Here the question is which crystal among 11 films with (110) faces that contain platinum reaches a maximum atomic spin moment of 0.95 μB, within 0.10 μB. We calculate the maximum atomic spin moment candidate by candidate with PBE in Quantum ESPRESSO.

For every candidate the density of states near the Fermi level is known from earlier calculations, and the table below summarises these values.

```
candidate        crystal structure                     film  DOS within 0.2 eV of the Fermi level (states/eV per atom)
Ni3CuPt2(110)                    –  12 Å, Cu at the surface                                                      1.473
Al3Co5Pt2(110)                   –  10 Å, Pt at the surface                                                      1.021
Ni2AuPt(110)                     –   8 Å, Au at the surface                                                      1.430
NiPdPt2(110)                  Pmmm                    4.5 Å                                                      1.811
Ni2CuPt(110)                     –   8 Å, Cu at the surface                                                      1.509
FeNiPt2(110)                P4/mmm                    5.8 Å                                                      1.349
FeNi3Pt2(110)                    –  12 Å, Fe at the surface                                                      1.272
MnFeCoPt(110)                 P4mm                    4.1 Å                                                      0.597
NiPt(110)                        –  12 Å, Pt at the surface                                                      1.505
VPtSi(110)            half-Heusler                    6.2 Å                                                      0.837
Fe2Co2NiPt(110)             P4/mmm                    6.1 Å                                                      0.919
```

For films with (110) faces that contain platinum, earlier results suggest that a higher density of states near the Fermi level mostly goes with a smaller maximum atomic spin moment. This trend helps us decide which candidate to try next. We start with Al3Co5Pt2(110), whose maximum atomic spin moment comes out as 1.57 μB. The result lies above the target. Following the rule of thumb, we pick a crystal whose density of states near the Fermi level is higher, namely FeNi3Pt2(110) (1.272 states/eV per atom), and obtain 3.15 μB. The result for FeNi3Pt2(110) moved away from the target, against the rule of thumb, so the density of states near the Fermi level is not all that counts. We continue the search. Since we are above the target, the next candidate should have a higher density of states near the Fermi level. We choose NiPdPt2(110), whose density of states near the Fermi level is 1.811 states/eV per atom, and get 0.96 μB. With this result the search is over, because this crystal is the one being sought.